Using revPBE in PySCF 2.15.1, we went through 10 crystals that contain gallium one candidate at a time, looking for one with a minimum direct gap of 0.6 eV, within 0.1 eV. The crystal structures had been relaxed with PBE before these calculations.

The mean atomic mass of each candidate is already available, as the following table shows.

<table>
<tr><th>candidate</th><th>structure</th><th>mean atomic mass (u)</th></tr>
<tr><td>GaIn5P6</td><td>Pm</td><td>69.1</td></tr>
<tr><td>GaN</td><td>rock salt</td><td>41.9</td></tr>
<tr><td>Ga2O3</td><td>P-3m1</td><td>37.5</td></tr>
<tr><td>GaN</td><td>NiAs type</td><td>41.9</td></tr>
<tr><td>GaAlSb2</td><td>P-4m2</td><td>85.1</td></tr>
<tr><td>Al2GaInN4</td><td>P3m1</td><td>36.8</td></tr>
<tr><td>YScGaN3</td><td>P3m1</td><td>40.9</td></tr>
<tr><td>Al3GaAsP3</td><td>Pmm2</td><td>39.8</td></tr>
<tr><td>GaAlAs2</td><td>P-4m2</td><td>61.6</td></tr>
<tr><td>ScGaInN3</td><td>P3m1</td><td>45.3</td></tr>
</table>

For crystals that contain gallium, earlier results indicate that the minimum direct gap is mostly smaller where the mean atomic mass is higher. We rely on this when choosing candidates.

1. The first candidate is Ga2O3, with a minimum direct gap of 2.5 eV.
2. The result exceeds the target, which points to a higher mean atomic mass. We therefore take GaAlSb2 (85.1 u) and obtain 0.4 eV.
3. Since the value is too low, the next candidate should have a lower mean atomic mass. We chose GaIn5P6, with 69.1 u, and found 0.5 eV.

This meets the target of 0.6 eV within the tolerance, so the search ends with this crystal.